Target: a mean nearest-neighbour distance of 2.717 Å for PbClF (P4/nmm), within 0.002 Å. Calculations with r2SCAN in GPAW search over pressure. Only the settings 0, 1, 2 and 4 GPa are available for runs.

The first run, at 2 GPa, gives 2.694 Å.

The value so far is too low. Since pressure usually brings the atoms closer together, the next run uses 1 GPa, which gives 2.705 Å.

The last two runs, joined by a straight line, point to about -0.1 GPa. 0 GPa is the closest available and gives 2.716 Å.

This is within tolerance of the target, 2.717 Å, and the search ends after three runs.